Search over biaxial strain in the (0001) plane for the minimum direct gap of AlSb (wurtzite)

At which biaxial strain in the (0001) plane does the minimum direct gap of AlSb (wurtzite) reach 1.67 eV, within 0.04 eV? Calculations with G0W0@LDA in ABINIT 10.8.3 answer this. Before these calculations, all structures had been relaxed with PBE. The data set covers -2.4, -1.2, 0, +1.2 and +2.4 % and no other settings.

The search begins at +1.2 %, with a result of 1.07 eV. This is too low. One run does not show which way to go, so a second run is made at -1.2 %. It gives 1.46 eV.

The last two runs give a linear estimate of about -2.5 %. The next run is at -2.4 %, the nearest available setting. It gives 1.66 eV. The result is within the tolerance, so no further run is needed.